This search goes through 10 crystals of space group Cm to find a longitudinal speed of sound of 4.65 km/s within 0.07 km/s. The calculations use SevenNet-l3i5 in SevenNet 0.13.0, one candidate at a time.

Previous calculations give the volume per atom of all candidates. They are shown in the following table.

| candidate | volume per atom (Å³) |
|---|---|
| Si5Ge6Pb | 23.446 |
| NaLiY2S4 | 21.722 |
| Mg4ZnCdO6 | 12.980 |
| Ga6PN5 | 12.862 |
| ZrHfPb2O6 | 14.965 |
| MgZnCdO3 | 13.726 |
| In4Si2GeSnO14 | 13.335 |
| Mg4Zn3O7 | 9.879 |
| Zn2CdNiO4 | 13.421 |
| LuGa2InO6 | 12.452 |

The choice of candidates is guided by earlier results for crystals of space group Cm. In these, the longitudinal speed of sound is mostly lower when the volume per atom is larger.

1. The search starts with LuGa2InO6, which gives 5.20 km/s.
2. Since the value is too high, ZrHfPb2O6 is taken next for its larger volume per atom of 14.965 Å³. The result is 4.68 km/s.

This crystal meets the target within the tolerance. The search is complete.